The aim is to find the strain along [111] under uniaxial stress at which GaAs (zinc blende) has a band gap of 0.84 eV, to within 0.02 eV. Calculations use r2SCAN in VASP. We can run the calculation at 0, +1.2, +2.4 and +3.6 %, but not at any other setting.

A first run at +2.4 % yields 0.72 eV. The result falls short of the target. To find the direction, we run at +1.2 % and obtain 0.83 eV. The result is close enough to 0.84 eV, and no further runs are needed.